At which pressure does the density of RbPb2I5 (I4/mcm) come to 6.8 g/cm³, within 0.1 g/cm³? We run PBEsol+D3 calculations in SIESTA to find out. At present the workflow accepts just the settings 0, 2, 4 and 6 GPa.

At 0 GPa, the first calculation yields 6.3 g/cm³.
The result so far is too low. Since pressure raises the density, the search moves to 4 GPa, which gives 7.2 g/cm³.
A straight line through the last two runs reaches the target at about 2.2 GPa. The nearest available setting is 2 GPa, and it gives 6.8 g/cm³.
This is within the tolerance, so the search ends.